Target: an effective electron mass of 0.131 mₑ, within 0.020 mₑ, among 11 crystals that contain zinc. Each candidate is calculated with PBEsol in VASP, one after the other.

Earlier calculations provide the band gap for the candidates as follows.

| candidate | structure | band gap (eV) |
|---|---|---|
| Zn4TeSeS2 | Amm2 | 0.8 |
| ZnS | P3m1 | 2.1 |
| ZnCd4Te3Se2 | Imm2 | 0.5 |
| MgZn4O5 | I-4 | 1.1 |
| ZnIn2Te4 | I-4 | 0.8 |
| Mg3ZnSi2Sn2O12 | R3 | 3.1 |
| La2TiZnO6 | Fm-3m | 2.3 |
| Zn7SeS6 | Imm2 | 1.8 |
| Cs4ZnHgCl8 | Pm | 3.1 |
| MgZnPbSe3 | P3m1 | 1.1 |
| ZnGe2O5 | P-1 | 2.0 |

In crystals that contain zinc, the effective electron mass is mostly larger when the band gap is larger, as earlier results show. The search uses this trend to pick candidates.

1. The first run, for La2TiZnO6, yields an effective electron mass of 0.592 mₑ.
2. Too high. The next candidate, ZnCd4Te3Se2, has a smaller band gap of 0.5 eV and gives 0.052 mₑ.
3. The result lies below the target. Next is Zn4TeSeS2, whose band gap of 0.8 eV is larger, and the calculation gives 0.122 mₑ.

The value meets the target 0.131 mₑ within the tolerance, so this crystal is the result of the search.